The search covers 11 films that contain titanium, looking for a density of states at the Fermi level of 0.472 states/eV per atom give or take 0.020 states/eV per atom. Each candidate is calculated in turn, with r2SCAN in the unnamed plane-wave code.

Earlier calculations give the mean nearest-neighbour distance of each candidate, as listed below.

| candidate | crystal structure | film | mean nearest-neighbour distance (Å) |
|---|---|---|---|
| TiWO4(100) | P-42_1m | 9.6 Å | 1.8853 |
| Ti2Nb3Si5C10(11-20) | – | 8 Å, Ti at the surface | 1.8966 |
| ZrTi2N3(001) | Immm | 9.3 Å | 2.0969 |
| TiSi2(010) | Immm | 11.9 Å | 2.6076 |
| MgTiTlAg(110) | F-43m | 4.8 Å | 2.7718 |
| HfTi2TaSi4(010) | – | 10 Å, Hf at the surface | 2.4756 |
| TiN(110) | rock salt | 8.9 Å | 2.0392 |
| Ti2TaVSi4(010) | – | 10 Å, V at the surface | 2.4600 |
| TiTaSi2(010) | – | 10 Å, Ta at the surface | 2.4602 |
| Ti2NiSn(100) | Ama2 | 9.1 Å | 2.5239 |
| Ti3Ag(111) | Cu3Au type | 9.3 Å | 2.8263 |

Among films that contain titanium, a larger mean nearest-neighbour distance has mostly gone with a higher density of states at the Fermi level in earlier results. The search uses this as a guide, within films that contain titanium. Starting with Ti2NiSn(100), the result is 0.802 states/eV per atom. Too high. The next candidate should have a smaller mean nearest-neighbour distance, so Ti2TaVSi4(010) (2.4600 Å) is tried. It gives 0.333 states/eV per atom. Joining the last two points with a straight line gives a mean nearest-neighbour distance near 2.4789 Å. HfTi2TaSi4(010), with 2.4756 Å, is nearest among the rest and gives 0.715 states/eV per atom. Above the target, so the search moves to a smaller mean nearest-neighbour distance. TiTaSi2(010), with 2.4602 Å, gives 0.412 states/eV per atom. The search ended without a match. The results so far and the rule guiding the search put the mean nearest-neighbour distance of the wanted crystal between 2.4602 Å and 2.4756 Å. No untried candidate falls in that range. The closest result was that of TiTaSi2(010), at 0.412 states/eV per atom.